Which of 11 crystals of space group I4/mmm that contain palladium has a degree of spin polarisation near the Fermi level of 19 %, within 2 %? You calculate the degree of spin polarisation near the Fermi level for one candidate at a time with PBE in Quantum ESPRESSO.

The mean atomic mass is known for all candidates and appears in the following table.

| candidate | mean atomic mass (u) |
|---|---|
| MnPd4 | 96.12 |
| Fe3Pd2 | 76.08 |
| Ni3Pd2 | 77.78 |
| Ni2Pd | 74.60 |
| Co3Pd2 | 77.93 |
| VPd3 | 92.55 |
| Fe2Pd3 | 86.19 |
| Co2Pd | 74.76 |
| Fe4Pd | 65.96 |
| FePd3 | 93.78 |
| Ni5Pd3 | 76.59 |

Earlier results for crystals of space group I4/mmm that contain palladium show that a higher mean atomic mass mostly goes with a lower degree of spin polarisation near the Fermi level. We use this to choose the next candidate.

The first candidate is VPd3, and its degree of spin polarisation near the Fermi level comes out as 36 %. Since the value exceeds the target, MnPd4 comes next, with a higher mean atomic mass of 96.12 u. It gives 20 %. That matches the target of 19 %, and the search ends after two runs.